The task is to locate the biaxial strain in the (001) plane for which the band gap of Sc2ZnO4 (spinel) equals 2.945 eV, with a tolerance of 0.004 eV. All runs use PBEsol in Quantum ESPRESSO. Runs can be carried out at -2, -1, 0, +1 and +2 %, and at no other settings.

For the first run, at -2 %, the value obtained is 3.034 eV. Because the opening run at the extreme end of the range already produced a value above the target, the search could move in one direction only. At -1 % the result was 3.031 eV. The direction of the last step was correct, but the target was not reached. Continuing to 0 % gives 3.024 eV. Further along in the same direction, at +1 %, the calculation gives 2.983 eV, as the previous step was too short. The last two runs, joined by a straight line, point to roughly +1.9 %. Since +2 % is the nearest setting available, it is calculated next and gives 2.945 eV. That value is acceptable, and the search is complete.